We look for the pressure at which H15C7N2ClO4 (P1) has a minimum direct gap of 9.049 eV, within 0.010 eV, using M05-2X in VASP 6.6.1. We took the structures as relaxed with rVV10 and did not relax them again. Keep in mind that runs can be done only at 0, 1, 2, 3 and 4 GPa.

Our first run is at 0 GPa. It yields 8.851 eV. Since the first run already used a setting at the edge of the range and gave too low a value, only one direction is left. The run with 2 GPa gives 8.986 eV.

A linear estimate from the last two runs puts the target near 2.9 GPa. We run at 3 GPa, the closest setting available, and get 9.043 eV. This meets the target of 9.049 eV within the tolerance, so no further runs are needed. In total the search took three runs.